# Tuning the entropy at 298 K of Al (fcc) by share of Al replaced by Ag

Goal: find the share of Al replaced by Ag at which the entropy at 298 K of Al (fcc) equals 37.56 J/(K·mol of atoms) to within 0.70 J/(K·mol of atoms). Method: PBEsol calculations in VASP 6.6.1. For this question, the set of allowed settings is fixed: 0, 25, 50, 75 and 100 %.

Starting at 0 %, the calculation gives 27.00 J/(K·mol of atoms). The result of the first run, made at the edge of the range of settings, was below the target. This leaves settings on one side only. Of these, 25 % is run next, with the result 34.83 J/(K·mol of atoms).

That was a step in the right direction, though not far enough. At 50 %, further on, the result is 37.38 J/(K·mol of atoms). The result meets the target of 37.56 J/(K·mol of atoms) within the tolerance. The search stops here.